The task is to pick, from 10 crystals that contain cadmium, one with a band gap of 0.61 eV, allowing 0.07 eV either way. The band gap of each candidate is calculated with PBEsol in GPAW, one at a time. The following table gives, for each candidate, the mean nearest-neighbour distance found in earlier calculations.

```
candidate           mean nearest-neighbour distance (Å)
Cd2SiGeO6 (P2_1/c)                               1.9106
ZnCdPt2 (P4/mmm)                                 2.6822
Zn3CdHgTe5 (Cc)                                  2.6602
Cd3Sb2 (Pn-3m)                                   2.8927
Sc2Cd3SnO8 (Cm)                                  2.0729
Ca4Li2CdHg (R-3m)                                3.2595
Al2CdTe4 (I-4)                                   2.6583
CdCu (P4mm)                                      2.6371
Na2CdSnTe4 (I-42m)                               2.9527
Cd3HgS4 (P-4m2)                                  2.5231
```

To choose among the candidates, we relied on a trend seen in earlier results for crystals that contain cadmium: a larger mean nearest-neighbour distance mostly goes with a smaller band gap.

Our first choice is Ca4Li2CdHg, with a calculated band gap of 0.00 eV. This is too low, so we next take a crystal with a smaller mean nearest-neighbour distance: Cd3Sb2, whose mean nearest-neighbour distance is 2.8927 Å. It gives 0.00 eV. We need to bring the value up, so the next crystal should have a smaller mean nearest-neighbour distance. We pick Cd3HgS4 (2.5231 Å) and get 0.58 eV. This crystal fulfils the target of 0.61 eV. It is the one we were looking for, found after three runs.